**Finding a target Young's modulus among crystals that contain magnesium**

I looked among 9 crystals that contain magnesium for a Young's modulus of 21.9 GPa, within 4.0 GPa. The Young's modulus was calculated for one candidate after another, with SevenNet-0+D3(BJ) in SevenNet.

The following table shows, for every candidate, the mean nearest-neighbour distance known from earlier calculations.

```
candidate    structure  mean nearest-neighbour distance (Å)
MgIn4CdO8        F-43m                                2.143
MgI2         CdI2 type                                2.915
MgCl2        CdI2 type                                2.503
Mg2CdSnO4           Pm                                2.090
MgCdH4O4          C2/m                                1.219
Mg2TiSiO6           R3                                1.861
MgZnSe2         Pmn2_1                                2.485
Mg3ZnCd2Se6         P1                                2.538
MgBr2        CdI2 type                                2.675
```

For crystals that contain magnesium, earlier results indicate that a larger mean nearest-neighbour distance mostly goes with a smaller value of Young's modulus, and I chose the candidates with this in mind.

I started with MgZnSe2, which gives 50.0 GPa.

Since the result is too high, the next candidate has a larger mean nearest-neighbour distance. I chose MgBr2 (2.675 Å), which gives 23.6 GPa.

This crystal meets the target of 21.9 GPa, and I ended the search here.